This section determines the biaxial strain in the (0001) plane for which Si4GeSn3 (P3m1) has a volume per atom of 24.833 Å³, with a tolerance of 0.070 Å³. The calculations were done with VASP 6.6.1 at the r2SCAN+D3(BJ) level. Only the settings -1.6, -0.8, 0, +0.8 and +1.6 % can be run.

At +0.8 %, the calculated value is 25.853 Å³. Given that the present value is too high and that stretching a crystal usually gives it more volume, the appropriate next setting is -0.8 %. It gives 25.195 Å³. A linear estimate from the last two points puts the target near -1.68 %. The run at -1.6 %, the closest available setting, gives 24.873 Å³. The result is within the tolerance, so no further runs are needed. Total: three runs.